## Tuning the Fermi velocity of ZrCu (CsCl type) by biaxial strain in the (111) plane

The task is to locate the biaxial strain in the (111) plane for which the Fermi velocity of ZrCu (CsCl type) equals 2.949 ×10⁵ m/s, with a tolerance of 0.008 ×10⁵ m/s. All runs use PBEsol in CP2K 2026.2. Because the runs were restricted to -1.5, 0, +1.5 and +3 %, intermediate settings are not considered here.

For the first run, at 0 %, the value obtained is 3.058 ×10⁵ m/s. Because the value exceeds the target and one run gives no direction, the next calculation is made at +3 %, with the result 2.951 ×10⁵ m/s. In total two runs were needed, as this result falls within the tolerance.